## Biaxial strain in the (11-20) plane and the density of SiC (P6_3mc)

We seek the biaxial strain in the (11-20) plane at which SiC (P6_3mc) has a density of 3.144 g/cm³, within 0.006 g/cm³. The answer comes from PET-OMAD-S+D3(BJ) calculations in UPET 0.3.1. We can compute results at 0, +0.8, +1.6 and +2.4 %, and at no other setting.

A first run at 0 % gives 3.274 g/cm³. The value so far is too high. It is known that stretching a crystal usually lowers its density. The next run therefore used +0.8 % and gave 3.232 g/cm³. The last two runs define a straight line. It meets the target near +2.48 %. The nearest setting we can use is +2.4 %, which gives 3.147 g/cm³. This meets the target of 3.144 g/cm³ within the tolerance. The search ends after three runs.

The table shows the full set of runs in their original order.

```json
[
  {"strain (%)": 0, "density (g/cm³)": 3.274},
  {"strain (%)": 0.8, "density (g/cm³)": 3.232},
  {"strain (%)": 2.4, "density (g/cm³)": 3.147}
]
```